For Ta3Si5 (P4/mmm), we search for the pressure that gives a density of 10.29 g/cm³, within 0.04 g/cm³. Each run uses PBEsol in GPAW 26.7.0. The workflow accepts only 0, 5, 10 and 15 GPa as settings, so the answer has to come from this list.

Our first run uses 5 GPa and returns 9.80 g/cm³.

So far the result is too low. We know that pressure raises the density, so the next run uses 10 GPa and gives 10.05 g/cm³.

From the last two runs, a linear estimate gives about 14.8 GPa. The nearest setting we can use is 15 GPa, and it gives 10.28 g/cm³.

This lies within the tolerance, so the search stops here after three runs.